Among 12 crystals of space group Pmm2 that contain oxygen, we seek one whose mean nearest-neighbour distance is 1.818 Å, within 0.010 Å. Calculations with PBE in VASP check the candidates one at a time.

Here are the candidates with their mean atomic mass, which is already known.

| candidate | mean atomic mass (u) |
|---|---|
| Zn6B2C3O3 | 35.6 |
| W3MoO12 | 52.5 |
| Mg2TiSnO6 | 31.1 |
| BaTi2PbO6 | 53.6 |
| ZrSnPb2O6 | 72.0 |
| Hf3GeO8 | 61.3 |
| HfSnPb2O6 | 80.8 |
| TiSnPb2O6 | 67.7 |
| Zr2HfMoO8 | 48.7 |
| Ta3NbO10 | 56.8 |
| SrZr2PbO6 | 57.3 |
| Li2TiMoO6 | 25.4 |

Earlier results give a useful hint, at least for crystals of space group Pmm2 that contain oxygen. The mean atomic masses and mean nearest-neighbour distances mostly move together. So a candidate with a higher mean atomic mass likely has a larger mean nearest-neighbour distance.

1. We start with Hf3GeO8. The result is 1.959 Å.
2. To bring the value down, we need a lower mean atomic mass. Zr2HfMoO8 has 48.7 u and gives 2.094 Å.
3. Against expectation, Zr2HfMoO8 moved the value away from the target. The mean atomic mass is only part of the story. We keep looking. To bring the value down, we need a lower mean atomic mass. Li2TiMoO6 has 25.4 u and gives 1.821 Å.

That is close enough to 1.818 Å. The search among the crystals ends here.